## Pressure and the lattice parameter a of Al6CuPt2 (P-3m1)

The aim of this series of runs is to find the pressure at which the lattice parameter a of Al6CuPt2 (P-3m1) reaches 4.1038 Å, within 0.0030 Å. Each run is a PBEsol calculation in Quantum ESPRESSO. Calculations in this data set can be run only at 0, 2, 4 and 6 GPa, and no intermediate settings are available.

At 6 GPa, the starting point, the calculation yields 4.0390 Å.
The value so far was too low, and since pressure usually shortens the lattice parameters, the search moved to 2 GPa, which gave 4.0797 Å.
A straight line through the last two runs reaches the target at about -0.4 GPa. The nearest available setting is 0 GPa, and the run there gives 4.1018 Å.
The result falls within the tolerance around the target 4.1038 Å, which ended the search after three runs.

All of the runs discussed so far are collected in the following table, in the order in which they were made.

\begin{tabular}{lr}
\hline
pressure (GPa) & a (Å) \\
\hline
6 & 4.0390 \\
2 & 4.0797 \\
0 & 4.1018 \\
\hline
\end{tabular}